This section looks for the biaxial strain in the (001) plane that brings the density of Nb3Ag2TeS6 (Amm2) to 6.170 g/cm³ within 0.020 g/cm³. Each run is a PBEsol calculation in VASP. You can pick from -3, -1.5, 0, +1.5 and +3 %, and no other settings are possible for the runs.

Starting at 0 %, we obtain 5.976 g/cm³. A value that is too low has to be corrected, and because stretching a crystal usually lowers its density, the correction means going to -1.5 %. That run gives 6.098 g/cm³.

From the last two runs, a linear estimate puts the target at roughly -2.4 %. We run at -3 %, as close as we can get, and obtain 6.218 g/cm³. Between -3 % and -1.5 % there is no further setting to try, and neither of them lands within the tolerance of the target. Of the two, -3 % comes closest with 6.218 g/cm³. If we draw a straight line between the results, 6.170 g/cm³ is reached at about -2.4 %.